The question is which of 12 crystals that contain oxygen reaches a band gap of 4.97 eV, within 0.20 eV. I compute the candidates one by one with PBEsol+D3(BJ) in GPAW 26.7.0. The geometries used here had been relaxed with r2SCAN in advance. The table gives the known mean atomic mass of each candidate.

```
candidate           mean atomic mass (u)
Mg2ZnCd2O5 (Cm)                       42
CuSn2O3 (Cmm2)                        58
ZnBeO2 (I-42d)                        27
ZnIn2SnO6 (R3)                        51
AgPbBO4 (I-4)                         56
SiO2 (Fd-3m)                          20
Cs2Al2As2O7 (Imm2)                    45
Si3GeO8 (C2)                          24
In3Cu5O4 (C2)                         61
MgZnGa4O8 (F-43m)                     35
Li8GeSnO8 (Amm2)                      21
ZnCO3 (R-3c)                          25
```

For crystals that contain oxygen, a higher mean atomic mass has mostly gone with a smaller band gap in earlier results, and this guided my choice. Starting with ZnBeO2, I obtain a band gap of 2.69 eV. The last result falls short, so I turn to SiO2, whose mean atomic mass of 20 u is lower. This gives 6.61 eV. From a straight line through the last two points, the target should lie at a mean atomic mass of about 23 u. Among the remaining crystals, Si3GeO8 at 24 u is closest. It gives 4.88 eV. With this result, the search is complete. This is the crystal I was after.